Finding the pressure that gives LaNbS4 (Cm) the wanted lattice parameter a

This search looks for the pressure that gives LaNbS4 (Cm) a lattice parameter a of 10.712 Å, within 0.010 Å. All runs use PBE+D3(BJ) in GPAW 26.7.0. Runs can only be done at the following settings: 0, 0.5, 1, 1.5 and 2 GPa.

The first result, at 0 GPa, is 11.505 Å. So far the result is too high. The physics helps here: pressure usually shortens the lattice parameters. Following that, we go to 1 GPa, which gives 11.303 Å. We are closer but not yet there, so the next run goes further, to 1.5 GPa. It gives 10.719 Å. The target of 10.712 Å is met within the tolerance, and the search ends here.

For reference, this is the full list of runs, oldest first:

| pressure (GPa) | a (Å) |
|---|---|
| 0 | 11.505 |
| 1 | 11.303 |
| 1.5 | 10.719 |